## Searching point defects in crystals that contain oxygen for a target change in volume per atom

The question here is which of 15 point defects in crystals that contain oxygen has a change in volume per atom of 2.4 %, to within 0.2 %. We calculate the change in volume per atom for one candidate at a time with r2SCAN in VASP 6.6.1. We already have the distances to the site's neighbours of all the candidates from earlier work:

```
candidate  crystal structure                      defect  mean distance to neighbours (Å)
MgZn3O4                 P3m1  Bi-doped, cell of 32 atoms                             2.23
MgScGaO4                 R3m  Au-doped, cell of 28 atoms                             2.21
SiGeSn2O8               Cmmm  In-doped, cell of 48 atoms                             2.13
LuYTa2O8                  C2                     12.5% N                             2.01
ScAlO3                   R32  Ga-doped, cell of 40 atoms                             2.02
KLaTa2O6               Fm-3m                     16.7% F                             2.19
Mg2ZnO3                P-6m2  Cu-doped, cell of 48 atoms                             2.06
LiGaO2                Pna2_1  Mn-doped, cell of 32 atoms                             2.06
BaHf2PbO6               Pmm2                     16.7% N                             2.22
ZnSiO3                   R-3   B-doped, cell of 40 atoms                             2.05
K2O             antifluorite   F-doped, cell of 24 atoms                             2.91
NbAlO4                  C2/m  Ta-doped, cell of 36 atoms                             2.01
LiLa2FeO6                R-3  Mn-doped, cell of 40 atoms                             1.86
YPO4                I4_1/amd  As-doped, cell of 36 atoms                             1.68
MgZnO2                  P3m1  Al-doped, cell of 36 atoms                             1.80
```

In earlier work on point defects in crystals that contain oxygen, the change in volume per atom has generally been larger where the distance to the site's neighbours is larger, so we pick candidates with that in mind.

A first calculation, for Ga-doped ScAlO3, yields a change in volume per atom of 0.8 %. Since the value is too low, a crystal with a larger distance to the site's neighbours comes next. That is Bi-doped MgZn3O4, at 2.23 Å, and it yields 4.8 %. The last two results, taken on a straight line, reach the target at a distance to the site's neighbours of approximately 2.10 Å. The candidate closest to this value is In-doped SiGeSn2O8 (2.13 Å), for which the result is 2.3 %. That matches the target of 2.4 %, and the search stops after three runs.